### Locating a wanted band gap among crystals of two elements

Here the question is which of 12 crystals of two elements reaches a band gap of 1.7 eV, within 0.1 eV. We answer it by calculating one candidate after another with optB88-vdW in SIESTA 5.4.2. The crystal structures rest on a relaxation with rev-vdW-DF2, carried out before the present calculations.

The known mean atomic mass of the candidates is collected in the following table.

| candidate | structure | mean atomic mass (u) |
|---|---|---|
| WTe2 | P6_3/mmc | 146 |
| BN | P6_3/mmc | 12 |
| TiTe2 | P6_3/mmc | 101 |
| BN | Fmm2 | 12 |
| PF3 | P6_3 | 22 |
| CrTe2 | P-3m1 | 102 |
| NiTe2 | CdI2 type | 105 |
| VTe2 | P6_3/mmc | 102 |
| CrCl3 | R-3 | 40 |
| GeSe | R3m | 76 |
| Sb2Se3 | Pnma | 96 |
| PtTe2 | CdI2 type | 150 |

For crystals of two elements, earlier results link a higher mean atomic mass to a smaller band gap in most cases, and the search relies on this link. First in line is WTe2, with a calculated band gap of 0.8 eV. Too low, so we pick a crystal with a lower mean atomic mass. The choice is NiTe2, at 105 u, which gives 0.0 eV. Against expectation, NiTe2 lands further from the target. The mean atomic mass alone does not govern the result, so we keep searching. Since the value is too low, the search moves to GeSe, whose mean atomic mass is lower at 76 u. Its result is 0.6 eV. The linear estimate from the two latest results points to a mean atomic mass near 23 u. The closest remaining candidate is PF3, at 22 u, which yields 5.7 eV. Since the value is too high, the search moves to CrCl3, whose mean atomic mass is higher at 40 u. Its result is 1.7 eV. The result for CrCl3, 1.7 eV, meets the target, so the search stops after five runs.